### Share of In replaced by Y needed for a chosen volume per atom in In2O3 (Pbcn)

At which share of In replaced by Y does the volume per atom of In2O3 (Pbcn) reach 14.5 Å³, within 0.1 Å³? We answer this with MACE-MPA-0 calculations in MACE 0.3.16. We can only run the calculations at 0, 25, 62.5, 75 and 100 %.

The first run, at 25 %, gives 13.2 Å³. The value is too low, but the direction is not yet known. A second run at 75 % gives 14.1 Å³.

A straight line through the last two runs reaches the target near 97 %. The closest available setting is 100 %, which gives 14.5 Å³. The result meets the tolerance. We stop here.